# Looking for the biaxial strain in the (001) plane that gives ZrHfTi2O8 (Pmmm) the wanted band gap

Looking for the biaxial strain in the (001) plane that puts the band gap of ZrHfTi2O8 (Pmmm) at 1.939 eV to within 0.007 eV, using PBE calculations in the unnamed code. The available settings are limited to -2, -1, 0, +1 and +2 %, and the answer must be sought among these.

First run at -1 %: 1.908 eV. That falls short, but one run isn't enough to pick a direction. At -2 % we get 1.943 eV. That is within the tolerance, so the search stops here after two runs. For the record, interpolation between runs puts exactly 1.939 eV at about -1.89 %.